The question here is which of 17 crystals of space group Fm-3m has an elastic constant C44 of 136 GPa, to within 3 GPa. I calculated the elastic constant C44 of the candidates one after another with PET-MAD-S 1.6, using UPET 0.3.1.

The volume per atom of every candidate is known from earlier calculations and is given in the following table.

| candidate | volume per atom (Å³) |
|---|---|
| LaSc3 | 27.426 |
| Ba2LaTaO6 | 16.356 |
| Cs2NaYCl6 | 31.010 |
| Cs2NaScCl6 | 28.888 |
| Au7Sn | 18.411 |
| Rb2KScH6 | 18.480 |
| InMo3 | 16.722 |
| Li3Ge | 14.827 |
| Ba2VGaO6 | 12.294 |
| Li6CdCl8 | 18.548 |
| Cs2SnF6 | 21.286 |
| Cs2CdPbF6 | 20.013 |
| K6CdCl8 | 32.152 |
| Cs2NaLaCl6 | 33.109 |
| Ba2ZnWS6 | 22.668 |
| Y6ZnGaC2 | 22.971 |
| Cs2SnI6 | 44.926 |

I chose candidates using a trend seen in earlier results for crystals of space group Fm-3m: those with a larger volume per atom mostly have a lower elastic constant C44. I began with Cs2CdPbF6 and found an elastic constant C44 of 14 GPa. That is too low. Moving to a smaller volume per atom, I calculated Ba2VGaO6, whose volume per atom is 12.294 Å³, and found 135 GPa. This agrees with 136 GPa within the tolerance, so no further candidates needed to be examined.